Which of 10 crystals that contain gallium has a band gap of 1.775 eV, within 0.100 eV? The band gap is calculated for one candidate at a time with PBEsol in the unnamed plane-wave code. Before the search starts, the mean nearest-neighbour distance of the candidates is already available from earlier calculations. The values are collected here.

| candidate | structure | mean nearest-neighbour distance (Å) |
|---|---|---|
| GaIn3SbN3 | Pm | 2.06 |
| Al3Ga2InN6 | Pm | 1.92 |
| GaRh5P | P4/mmm | 2.45 |
| AlGaP2O8 | C2 | 1.58 |
| LaGaAu | P6_3/mmc | 2.85 |
| AlGa3O6 | R3 | 1.91 |
| GaFe2AgTe4 | C2 | 2.57 |
| Al2GaInSbAs3 | P1 | 2.50 |
| AlGa5P6 | C222 | 2.36 |
| Ga3InN4 | I4/mmm | 2.11 |

The choice of candidates is guided by a trend seen in earlier results for crystals that contain gallium: where the mean nearest-neighbour distance is larger, the band gap is mostly smaller.

1. We start with AlGa5P6. Its band gap comes out as 1.471 eV.
2. The value is too low, so the search turns to a smaller mean nearest-neighbour distance: Ga3InN4, at 2.11 Å, gives 0.000 eV.
3. With Ga3InN4 the value moved away from the target, contrary to the rule of thumb. The mean nearest-neighbour distance evidently does not decide everything, and the search goes on. Since the value is too low, the next crystal should have a smaller mean nearest-neighbour distance. The choice is AlGa3O6, at 1.91 Å, and it yields 3.317 eV.
4. From the last two points, a straight line suggests a mean nearest-neighbour distance of about 2.00 Å. Among those left, GaIn3SbN3 is closest at 2.06 Å. Its result is 0.000 eV.
5. The straight line through the two latest results reaches the target at a mean nearest-neighbour distance near 1.98 Å, so Al3Ga2InN6, at 1.92 Å the nearest remaining choice, is calculated next. It gives 1.817 eV.

That is within the tolerance, so this is the crystal the search was meant to find.